We want the share of In replaced by Sc at which the mean nearest-neighbour distance of GaIn3O6 (R3) reaches 2.0510 Å, within 0.0030 Å, and we find it with optB88-vdW calculations in SIESTA. Here the calculations cover 0, 33.3, 66.7 and 100 % and no other settings.

At 100 %, our first calculation gives 2.0217 Å. Starting at an end of the range, we get a value that is too low. That leaves one direction to search in. 66.7 % comes next and gives 2.0376 Å.

If we draw a straight line through the last two points, it reaches the target near 39 %. We run the closest available setting, 33.3 %, and get 2.0506 Å. Close enough: the result sits within the tolerance, so the search ends here.